optB88-vdW calculations in SIESTA, done one candidate at a time, are used to find which of 10 crystals of four elements has a maximum atomic spin moment within 0.09 μB of 3.27 μB. All calculations start from structures previously relaxed with rev-vdW-DF2.

The following table collects the density of states near the Fermi level of the candidates, as obtained in earlier calculations.

| candidate | DOS within 0.2 eV of the Fermi level (states/eV per atom) |
|---|---|
| FeBiSbTe4 (R3m) | 0.685 |
| MnFeP2S6 (C2) | 0.691 |
| FeBiSO2 (Pmm2) | 0.483 |
| FeAsSO2 (Pmm2) | 0.379 |
| Cr2SeI2O (Pmm2) | 0.420 |
| Cr2PtTe4Se2 (P3m1) | 0.416 |
| VMoSe2S2 (P-6m2) | 0.388 |
| MnMoAs2Cl2 (Cm) | 0.474 |
| VWTe3Se (P3m1) | 0.255 |
| FeSbSO2 (Pmm2) | 0.389 |

The choice is guided by earlier results for crystals of four elements, in which a higher density of states near the Fermi level mostly goes with a larger maximum atomic spin moment.

FeAsSO2 is the first candidate. Its result is 2.24 μB.

The value is too low. FeBiSO2, whose density of states near the Fermi level is higher at 0.483 states/eV per atom, comes next and gives 2.84 μB.

This is too low, so we move to a crystal with a higher density of states near the Fermi level: FeBiSbTe4, with 0.685 states/eV per atom. It gives 3.23 μB.

This matches the target of 3.27 μB within the tolerance, so this crystal is the one we were looking for, found after three runs.